This entry determines, by calculations with PBE+D3(BJ) in VASP, the strain along [001] under uniaxial stress that brings the density of TiBrN (Pmmn) to 4.400 g/cm³ within 0.009 g/cm³. The settings open to calculation are restricted to -4.5, -3, -1.5 and 0 %.

At 0 %, the starting point, the result is 4.336 g/cm³. The search has so far produced a value that is too low. Because stretching a crystal usually lowers its density, it proceeds to -3 %, where the result is 4.452 g/cm³. A linear estimate from the last two results places the target near -1.7 %. The closest setting that can be used is -1.5 %, which yields 4.394 g/cm³. This falls within the tolerance of the target, so the search ends.

Table of runs, in order of execution:

```
strain (%)  density (g/cm³)
0                     4.336
-3                    4.452
-1.5                  4.394
```